# Films that contain carbon: identification of a crystal with a specified electron affinity

Which of 13 films that contain carbon has an electron affinity of 3.877 eV, within 0.070 eV? The electron affinity is calculated with PBE in SIESTA 5.4.2, one candidate at a time. The crystal structures had been relaxed beforehand with PBEsol. The band gap of each candidate, taken from earlier calculations, is listed below.

```
candidate         crystal structure             film  band gap (eV)
Li4PC2N3(110)                  Amm2            6.0 Å            3.1
Al4C3(11-20)                   R-3m            8.3 Å            1.0
Si4GeC(11-20)                  P3m1            3.6 Å            0.5
GeSn2C(11-20)                   R3m            5.8 Å            0.2
Si5Ge4C(100)                   Imm2            3.7 Å            0.7
Si2GeC(010)                      Cm            3.5 Å            0.9
CdSiTeC(11-20)                 P3m1            7.7 Å            0.5
BaP2C(10-10)                   R-3m            4.5 Å            1.3
ZrSiC2(10-10)                P6_3mc           14.3 Å            0.3
Si5C(100)                     I-4m2  5.4 Å, H-capped            0.3
Si3Ge2C(100)                  I-4m2  3.7 Å, H-capped            1.1
Si2GeSnC2(11-20)               P3m1            7.0 Å            0.0
Si3C(11-20)                    P3m1            6.7 Å            0.2
```

The selection was guided by earlier results for films that contain carbon, according to which those with a larger band gap mostly have a smaller electron affinity.

First run, Al4C3(11-20): electron affinity 3.696 eV. This is too low, so a crystal with a smaller band gap is taken next: Si5Ge4C(100), with 0.7 eV. It gives 4.209 eV. Linear estimate: band gap about 0.9 eV. The closest remaining candidate is Si2GeC(010), at 0.9 eV. Result: 3.931 eV. This crystal is the one sought, and the search ends here.